The aim here is to find the biaxial strain in the (0001) plane for which Al5Ni2 (R-3m) has a volume per atom of 14.22 Å³, to within 0.02 Å³. Calculations were carried out with SIESTA 5.4.2 at the PBEsol level. Runs are available at -0.8, 0, +0.8 and +1.6 % and at no other settings.

We began at 0 %, which yields 13.90 Å³.

Given that stretching a crystal usually gives it more volume, and that the value found so far is too low, the search continues at +0.8 %. The result there is 14.06 Å³.

A straight line through the last two runs reaches the target at about +1.60 %. The nearest available setting is +1.6 %, which gives 14.23 Å³.

This meets the target within the tolerance, and the search is therefore complete.